We seek the shear strain between [110] and [001] at which the mean nearest-neighbour distance of NaTaO3 (cubic perovskite) reaches 2.1289 Å within 0.0004 Å, using calculations with r2SCAN+SOC in the unnamed code. The accessible settings are limited to 0, +1.5, +3 and +4.5 %.

A first run at 0 % gives 2.1348 Å. The first run used an extreme setting and gave a value above the target, so only settings on one side remain. The next is +3 %, which gives 2.1290 Å. This lies within tolerance, so the search stops after two runs.